Problem: at which pressure does the lattice parameter a of Pb6Se5S (C2/m) reach 7.48 Å, to within 0.01 Å? We answer this with PBE calculations in VASP. Keep in mind that calculations are available only at 0, 1, 2 and 4 GPa, so the answer has to be one of these settings.

The first run, at 1 GPa, gives 7.52 Å. So far the result is too high. Recall that pressure usually shortens the lattice parameters. Following that, we try 2 GPa next and obtain 7.48 Å. That is within the tolerance, which ends the search after two runs.